Question: which of 11 crystals that contain chromium has a maximum atomic spin moment of 1.870 μB, within 0.070 μB? We calculate the maximum atomic spin moment with AM05 in VASP, one candidate at a time. The crystal structures were relaxed beforehand with PBEsol, a different method from the one used here.

Here is the density of states near the Fermi level of each candidate, known from earlier calculations:

| candidate | structure | DOS within 0.2 eV of the Fermi level (states/eV per atom) |
|---|---|---|
| Cr2Te3 | R-3 | 0.4 |
| HfNbCrN3 | P3m1 | 0.4 |
| CaY2CrO6 | R-3 | 0.6 |
| CrFeTe2 | P-3m1 | 0.5 |
| NbCrSiC | R3m | 0.9 |
| TaCrN2 | Cm | 0.6 |
| CrMo2N | P6_3/mmc | 1.1 |
| Cr2Se3 | R-3 | 0.2 |
| CrWCN | I-4m2 | 0.7 |
| Nb2CrCN2 | Immm | 0.5 |
| Ti3CrMoN5 | I4mm | 0.4 |

The choice is guided by earlier results for crystals that contain chromium, in which a higher density of states near the Fermi level mostly meant a smaller maximum atomic spin moment. First candidate: Ti3CrMoN5. Its maximum atomic spin moment comes out at 2.207 μB. Above target. Next is CrFeTe2, with a higher density of states near the Fermi level of 0.5 states/eV per atom. Result: 3.041 μB. CrFeTe2 moves us away from the target instead of toward it. The density of states near the Fermi level alone does not settle it. We go on searching. Since that is too high, we pick a crystal with a higher density of states near the Fermi level, namely NbCrSiC at 0.9 states/eV per atom. It gives 0.341 μB. Linear estimate from the last two results: a density of states near the Fermi level of about 0.7 states/eV per atom. The closest remaining candidate is CrWCN (0.7 states/eV per atom). Result: 1.915 μB. So this is the crystal we were looking for.